For In3TeSeS (Cm), the pressure is to be found at which the volume per atom equals 29.10 Å³ to within 0.20 Å³. The question is answered by calculations with PBE+D3(BJ), using the unnamed plane-wave code. No settings other than 0, 1.5, 3 and 4.5 GPa were considered in the calculations.

At 0 GPa, the first run yields 30.69 Å³. The next run used 3 GPa, which gave 27.87 Å³. This setting was chosen on the side indicated by physics, since pressure lowers the volume per atom and the preceding value was too high. The last two runs, joined by a straight line, place the target at about 1.7 GPa. At 1.5 GPa, the nearest setting available, 29.01 Å³ is obtained. The target 29.10 Å³ is thereby reached within the tolerance, and no further runs were made.